Task: find which of 11 crystals that contain selenium had a degree of spin polarisation near the Fermi level of 30 %, within 3 %. The degree of spin polarisation near the Fermi level was calculated with PBE in GPAW 26.7.0, one candidate at a time. Listed below is the mean atomic mass of each candidate, known in advance.

| candidate | structure | mean atomic mass (u) |
|---|---|---|
| SrCaCrBiSe6 | F-43m | 86 |
| TaCrSe4 | Cmmm | 91 |
| SrCrCdBiSe6 | F-43m | 93 |
| Li2VSe2 | P-4m2 | 45 |
| HfMoSe4 | P4/mmm | 98 |
| La2AlFeSe6 | P4/mmm | 83 |
| CoSe2 | Pnnm | 72 |
| MnCuSe2 | P3m1 | 69 |
| NaLiMn2Se4 | Pm | 57 |
| TaFeSe4 | Cmmm | 92 |
| VWSe4 | Cmmm | 92 |

For crystals that contain selenium, earlier results showed mean atomic mass and degree of spin polarisation near the Fermi level moving in opposite directions: where the mean atomic mass was higher, the degree of spin polarisation near the Fermi level was mostly lower. The candidates were chosen accordingly.

A first calculation on HfMoSe4 gave a degree of spin polarisation near the Fermi level of 12 %. The last result was below the target. Next was SrCaCrBiSe6, chosen for its lower mean atomic mass of 86 u, and it gave 45 %. Linear estimate from the last two results: target at a mean atomic mass of about 91 u. Closest remaining candidate was TaCrSe4 (91 u). Result: 56 %. For TaCrSe4, the result moved away from the target, against the expected trend. The mean atomic mass alone did not settle it. The search was continued. To bring the value down toward the target, a higher mean atomic mass was tried: SrCrCdBiSe6, at 93 u, which gave 31 %. Its result lay within the tolerance, so this was the crystal looked for. The search ended after four runs.